### Screening films with (11-20) faces by ionisation energy

The search covers 15 films with (11-20) faces, looking for an ionisation energy of 7.02 eV give or take 0.10 eV. Each candidate is calculated in turn, with optB88-vdW in CP2K. Geometries come from an earlier relaxation with r2SCAN.

From earlier calculations, the candidates have the following values of band gap.

```
candidate         crystal structure    film  band gap (eV)
ZnHgSeS(11-20)                 P3m1   6.1 Å            1.6
BaAgAs(11-20)              P6_3/mmc   4.5 Å            0.7
Al4PN3(11-20)                  P3m1   4.9 Å            1.5
InBP2(11-20)                    R3m   5.4 Å            0.2
SrBi2O6(11-20)                P-31m   5.6 Å            0.9
GaCuO2(11-20)                  R-3m   4.5 Å            0.5
ZnCd4Te5(11-20)                 R3m   9.1 Å            1.5
GaInAs2(11-20)                  R3m   4.2 Å            1.5
TaSiC2(11-20)                   R3m   6.4 Å            0.2
Sr2Au2AsP(11-20)              P-6m2   4.4 Å            0.6
Cs2O(11-20)                    R-3m  10.3 Å            0.7
Al2GaAsP2(11-20)               P3m1   7.8 Å            1.4
NaSbO3(11-20)                   R-3   5.3 Å            2.3
Sc3AlN4(11-20)                 R-3m   7.7 Å            0.3
Pb2TeS(11-20)                  R-3m   4.4 Å            1.5
```

Among films with (11-20) faces, a larger band gap has mostly gone with a higher ionisation energy in earlier results. The search uses this as a guide, within films with (11-20) faces. The first candidate is TaSiC2(11-20), with an ionisation energy of 4.55 eV. Since the value is too low, Al2GaAsP2(11-20) is chosen for its larger band gap of 1.4 eV. Its result is 5.69 eV. Too low. The next candidate should have a larger band gap, so NaSbO3(11-20) (2.3 eV) is tried. It gives 6.99 eV. Having found the crystal that meets the target, the search stops after three runs.